The search looks among 11 crystals of space group R-3m for one with a minimum direct gap of 3.5 eV, within 0.2 eV. Each candidate is calculated in turn with HSE06 in VASP. Before the calculations, all structures were relaxed with rev-vdW-DF2. The mean atomic mass is already available for each candidate. It is shown in the table.

```
candidate   mean atomic mass (u)
GeSnSb4Te8                121.37
GeBi2Sb2I2                141.13
ZnSnS2                     62.05
La2GeI2                   120.85
MgCl2                      31.74
ZnCl2                      45.43
SnPbI4                    138.92
PbSb2Te4                  137.30
SnPbBr4                   107.59
GeBi2As2I2                127.75
CdCl2                      61.10
```

In crystals of space group R-3m, the mean atomic mass and the minimum direct gap mostly move in opposite directions, as earlier results show. Those with a higher mean atomic mass thus tend to have a smaller minimum direct gap. This guided the search. The first candidate is GeBi2As2I2. Its minimum direct gap is 0.4 eV. The value is too low. The search moves to a lower mean atomic mass. ZnSnS2, with 62.05 u, gives 1.7 eV. This lies below the target. A lower mean atomic mass is needed. MgCl2 has 31.74 u and gives 6.9 eV. A linear estimate from the last two results gives a mean atomic mass of about 51.56 u. The closest remaining crystal is ZnCl2, at 45.43 u. Its result is 5.9 eV. This is too high. A crystal with a higher mean atomic mass is next. This is CdCl2, with a mean atomic mass of 61.10 u. It gives 5.0 eV. Of the values computed in five runs, the one for CdCl2 (5.0 eV) came closest. By those results and the search rule, the wanted crystal should have a mean atomic mass between 61.10 u and 62.05 u. No untried candidate falls there, so the search ends without a result.